In-plane stress of Zr3CN2 (P-3m1) as a function of biaxial strain in the (11-20) plane

Calculations with PBEsol in Quantum ESPRESSO are used to determine the biaxial strain in the (11-20) plane at which Zr3CN2 (P-3m1) has an in-plane stress of -8.453 GPa, within 0.800 GPa. Because the runs were restricted to -1.5, -0.75, +0.75 and +1.5 %, intermediate settings are not considered here.

For the first run, at -0.75 %, the value obtained is -4.028 GPa. As the result is too high and more stretching needs more tensile stress, the search moves to -1.5 %. That run gives -8.341 GPa. The result is close enough to the target value of -8.453 GPa, so the search ends after two runs.